# Step by step: screening crystals that contain sulfur for their effective electron mass

Our question: among 15 crystals that contain sulfur, which one has an effective electron mass of 0.11 mₑ, to within 0.02 mₑ? Each candidate is calculated separately with PBEsol+D3 in GPAW 26.7.0. The geometry of each crystal comes from an earlier relaxation with r2SCAN+D3(BJ), a separate method.

Here is the band gap for each candidate, as found in earlier calculations.

```
candidate          band gap (eV)
Ga4In4Se7S (P3m1)           0.46
Sn3Se5S (Cm)                0.68
Ga4Se3S (Cm)                1.05
GaInS2 (C2/m)               1.05
In4SeS3 (P1)                1.11
H16C11S2 (P-1)              1.70
HgS (Pnma)                  1.38
Ga4Se3S (P3m1)              0.89
Ga7InSe7S (P3m1)            0.81
Al4Se3S (P3m1)              1.11
Hg2SeS (P2_1/m)             1.07
ZnPS3 (C2/m)                1.96
BiSBr (Pnma)                1.87
Ga2TeS (R3m)                0.59
In4Se3S (P-6m2)             0.40
```

A useful pattern from earlier results: among crystals that contain sulfur, a larger band gap mostly comes with a larger effective electron mass. We will use this as a guide.

We start with In4SeS3. The calculation gives 0.28 mₑ. Too high. The next candidate should have a smaller band gap, so we take Ga4Se3S (Cm), at 1.05 eV, and get 0.14 mₑ. We are above the target, so we go to Ga4Se3S (P3m1), whose band gap of 0.89 eV is smaller. This gives 0.16 mₑ. For Ga4Se3S (P3m1) the value went the wrong way, which the rule of thumb did not predict. This shows the band gap is only part of the story, and the search continues. To bring the value down toward the target, we try Ga7InSe7S, with a smaller band gap of 0.81 eV. The result is 0.12 mₑ. We are now close enough to the target of 0.11 mₑ, and this crystal is the one we wanted.